Determination of the biaxial strain in the (100) plane at which TaWMoP3 (Cm) reaches a target density

Target: density of TaWMoP3 (Cm) equal to 10.48 g/cm³, tolerance 0.02 g/cm³. Variable: biaxial strain in the (100) plane. Method: PBE. Program: VASP. Runs are available only at the following settings: -3, -2, -1 and 0 %.

Starting at 0 %, the result is 10.19 g/cm³.

The current result is too low. It is known that stretching a crystal usually lowers its density. Accordingly, -2 % is chosen next. Result: 10.49 g/cm³.

This value lies within the tolerance around the target of 10.48 g/cm³, so the search stops here.